We search 10 crystals that contain silicon for a volume per atom of 17.1 Å³, within 0.3 Å³, calculating one candidate at a time with optB88-vdW in SIESTA.

Below, the mean atomic mass is listed for each candidate. These values are already known.

| candidate | structure | mean atomic mass (u) |
|---|---|---|
| HfTiSiGe | P2_1/m | 82 |
| Sr2SiGeN4 | I-4 | 41 |
| Mg2SiO4 | spinel | 20 |
| TiIrSi | P-62m | 89 |
| Y2Si2O7 | C2/m | 31 |
| NiPdSi2 | Pmn2_1 | 55 |
| LaAlAu3Si | P2/m | 131 |
| Si4GeC3 | Cm | 28 |
| Si3Ge4Pb2C | Cm | 80 |
| Zr3HfSi8 | Amm2 | 56 |

Earlier results for crystals that contain silicon show that those with a higher mean atomic mass mostly have a larger volume per atom. This guides the choice among the candidates.

First comes Si4GeC3, whose volume per atom is 13.0 Å³.

The last value is too low. A higher mean atomic mass points to Zr3HfSi8, at 56 u, which gives 17.1 Å³.

The search stops here, since this crystal meets the requirement. It took two runs.